## A search of crystals that contain lead for a prescribed volume per atom

The target is a volume per atom of 26.186 Å³, with a tolerance of 0.600 Å³, and the candidates are 11 crystals that contain lead. Their volume per atom is calculated individually with PBEsol in VASP 6.6.1. The candidates are listed below with their mean atomic mass, which is known beforehand.

```
candidate      structure  mean atomic mass (u)
CaNb2PbO6           Amm2                    53
Ba2CaNb4PbO12     I4/mmm                    54
Ta2Pb2O7           Fd-3m                    81
CaPb3Te4           Pm-3m                   147
TaRuPb2O6         P4/mmm                    79
SnPbO3              Pnma                    75
Pb3P2O8               C2                    62
Ca2Sn5Pb            Pmmm                   110
Si2GeSn2Pb          P3m1                    96
Al2SnPbO6          I-42m                    48
CuPt2Pb          Heusler                   165
```

Within crystals that contain lead, those with a higher mean atomic mass have in earlier results mostly shown a larger volume per atom. The next candidate is chosen with this in mind. For CaPb3Te4, the first candidate, the calculation gives 33.054 Å³. The value lies above the target. Choosing a lower mean atomic mass, the next candidate is Ca2Sn5Pb at 110 u, giving 26.318 Å³. This crystal is therefore the one sought, and the search ends.